Goal: find, among 12 sheets that contain tellurium, a crystal whose electron affinity is within 0.040 eV of 4.460 eV. The electron affinity of each candidate is calculated separately with optB88-vdW in CP2K 2026.2. Values of mean nearest-neighbour distance from earlier calculations are available for all candidates and are shown in the following table.

| candidate | form | mean nearest-neighbour distance (Å) |
|---|---|---|
| MoTe2 | 3 layers | 2.775 |
| GaTe | single layer | 2.587 |
| BiSb3Te6 | single layer | 3.076 |
| PbBi2Te4 | single layer | 3.195 |
| WMoTe4 | single layer | 2.786 |
| Bi5SbTe9 | single layer | 3.124 |
| BiSbTe2Se | single layer | 3.070 |
| Sb2Te3 | single layer | 3.094 |
| InTe | single layer | 2.862 |
| PdTe2 | single layer | 2.667 |
| WTe2 | 2 layers | 2.767 |
| SbAsTe2Se | single layer | 2.940 |

The search draws on a trend seen earlier for sheets that contain tellurium: a larger mean nearest-neighbour distance mostly comes with a larger electron affinity.

Candidate 1, BiSb3Te6, yields 4.515 eV. To bring the value down, BiSbTe2Se is chosen for its smaller mean nearest-neighbour distance of 3.070 Å. It yields 4.658 eV. Contrary to the rule of thumb, BiSbTe2Se lies further from the target than the previous candidate. The mean nearest-neighbour distance evidently does not decide the outcome alone, and the search goes on. To bring the value down, SbAsTe2Se is chosen for its smaller mean nearest-neighbour distance of 2.940 Å. It yields 4.435 eV. With this result the crystal in question is found, after three runs.